## The strain along a shortest lattice vector under uniaxial stress at which Sn3PbO4 (single layer) reaches the wanted band gap

Our aim was to tune the strain along a shortest lattice vector under uniaxial stress until the band gap of Sn3PbO4 (single layer) came within 0.005 eV of 2.486 eV. All runs were done in VASP with PBEsol. Only the settings -1.2, 0, +1.2 and +2.4 % were possible for the runs.

At 0 %, the result is 2.522 eV. This is too high, and one run cannot tell us which way to go, so we tried +2.4 % next. It gives 2.461 eV. A linear estimate based on the last two runs gives about +1.4 %. We ran +1.2 %, as close to that as possible, and obtained 2.487 eV. That lies within the tolerance of the target, so no more runs are needed.